Biaxial strain in the (010) plane required for a given volume per atom of Hf3NbN4 (C2/m)

At what biaxial strain in the (010) plane does Hf3NbN4 (C2/m) have a volume per atom of 11.71 Å³, within 0.03 Å³? Calculations with PET-OMat-S in UPET answer this. Calculations are available only at the following settings: -2.4, -1.2, 0, +1.2 and +2.4 %.

At 0 %, the starting point, the result is 11.53 Å³. It is known that stretching a crystal usually gives it more volume. With the current value too low, the next run uses +2.4 % and yields 11.88 Å³. On a straight line through the previous two results the target falls at about +1.2 %. Running at +1.2 %, the nearest setting, gives 11.70 Å³. With that, the result lies within the tolerance, and the search stops after three runs.